## Setting the volume per atom of HfTiSi2S8 (I-4m2) by strain along [100] under uniaxial stress

At which strain along [100] under uniaxial stress does the volume per atom of HfTiSi2S8 (I-4m2) reach 19.99 Å³, within 0.01 Å³? rev-vdW-DF2 calculations in VASP are used to find out. Runs are available only at -2.25, -1.5, -0.75 and 0 %.

Run 1 at -0.75 %: 19.90 Å³. Because stretching a crystal usually gives it more volume, a value that is too low calls for a move toward 0 %. That run gives 19.99 Å³. The value falls inside the tolerance, and the search ends here.